For TaAl (P4/mmm), the strain along [001] under uniaxial stress is changed until the mean nearest-neighbour distance comes to 2.8167 Å, within 0.0010 Å. Method: PBE. Program: CP2K 2026.2. Runs are available only at -1, 0, +1 and +2 %.

First run: 0 %, giving 2.8237 Å.

This is above the target. To find the direction, a second run is made at +1 %. It gives 2.8163 Å.

This is within the tolerance. The search ends.

Interpolating between the runs gives about +0.95 % for exactly 2.8167 Å.